At which biaxial strain in its plane does the film height of ZrSnTe4 (single layer) reach 3.61 Å, within 0.01 Å? Calculations with PBE in VASP 6.6.1 answer this. The data set covers -2, -1, 0, +1 and +2 % and no other settings.

Run 1 is at 0 %. The result is 3.58 Å. The result is below the target. A second run at +1 % shows the direction. It gives 3.55 Å. A linear estimate places the target at about -1.0 %. So the next run is at -1 %, which gives 3.61 Å. This is within the tolerance. The search ends here.